For Li2VBiO6 (R3), we look for the biaxial strain in the (0001) plane at which the mean nearest-neighbour distance comes to 1.908 Å, within 0.001 Å. Each run is a calculation with PET-OMAD-S in UPET. Calculations are available only at the following settings: -1, 0, +1 and +2 %.

We start at 0 % and obtain 1.916 Å.

The value so far is too high. Since stretching a crystal usually moves its atoms apart, the next setting should lie on the side this indicates, so we try -1 %. It gives 1.908 Å.

The search therefore ends after two runs, since the result is within the tolerance.